Setting the volume per atom of LiAl (Fd-3m) by variation of pressure

The aim is to find the pressure that brings the volume per atom of LiAl (Fd-3m) to 13.4 Å³, within a tolerance of 0.1 Å³. The calculations are carried out with MS2 in GPAW. It should be recorded that runs were possible at 0, 4, 8 and 12 GPa and at no other settings.

At 0 GPa, the result was 15.8 Å³. It is known that pressure lowers the volume per atom. As the present value is too high, the search moved to 4 GPa, which gave 14.8 Å³. A straight line through the last two runs reaches the target at about 9.6 GPa. The nearest available setting, 8 GPa, gave 14.1 Å³. The last two results, joined by a straight line, indicate roughly 12.0 GPa. At 12 GPa, the closest setting, the result was 13.4 Å³. This result falls within the accepted tolerance around the target of 13.4 Å³. No further setting was tested.